# Locating the wanted band gap among crystals that contain aluminium

Among 11 crystals that contain aluminium, the workflow seeks one with a band gap within 0.3 eV of 7.9 eV, calculating the band gap with HSEsol in the unnamed code for one candidate at a time. Before these calculations, each structure was relaxed with PBEsol.

The mean atomic mass of each candidate is already known:

```
candidate          mean atomic mass (u)
LuScAl4O8 (C2/m)                     33
YAlSi2O7 (C2)                        26
MnAlFe2 (Heusler)                    48
Sc3AlN4 (R-3m)                       27
Al2GaIn3N6 (P31m)                    46
AlAu2 (I4/mcm)                      140
Ga3AlN4 (P3m1)                       37
AlBO3 (R-3c)                         17
AlFe3 (Fm-3m)                        49
Al2GaInN4 (I-4)                      37
Al2GaInBP5 (R3m)                     40
```

Earlier results for crystals that contain aluminium indicate that those with a higher mean atomic mass mostly have a smaller band gap, and the search uses this.

1. Run 1: Sc3AlN4, giving 1.2 eV.
2. This is too low, so the next candidate has a lower mean atomic mass: AlBO3, with 17 u. It gives 7.8 eV.

This is the crystal being looked for. The search ends after two runs.